Search among 15 crystals of three elements for one with a minimum direct gap of 5.96 eV, with a tolerance of 0.20 eV. The minimum direct gap of each candidate is calculated in turn, with HSE06 in VASP. Structures were relaxed beforehand with PBEsol.

Already available for every candidate is the mean atomic mass, listed here.

```
candidate,mean atomic mass (u)
Mg5TeS4 (I-4m2),38
Ga2InN3 (I-4m2),49
YAlO3 (R-3c),33
LiInSi (half-Heusler),50
Al5GaN6 (P3m1),24
BaLiP (P-62m),58
NaHS (P2_1/m),19
AlGa4P5 (R3m),46
Li8GeO6 (R-3),15
BaIF (P4/nmm),94
Rb3LiGe4 (Pnma),69
Al2BAs3 (Imm2),48
Li2PbO3 (C2/c),45
LiAuCl2 (P4/mmm),69
B5As2P3 (R3m),30
```

Earlier results for crystals of three elements show that those with a higher mean atomic mass mostly have a smaller minimum direct gap. This guides the choice among the candidates.

The search starts with NaHS, whose minimum direct gap comes out at 4.46 eV. Too low. Next is Li8GeO6, which has a lower mean atomic mass (15 u), giving 6.03 eV. Close enough to 5.96 eV. This crystal is the one, found after two runs.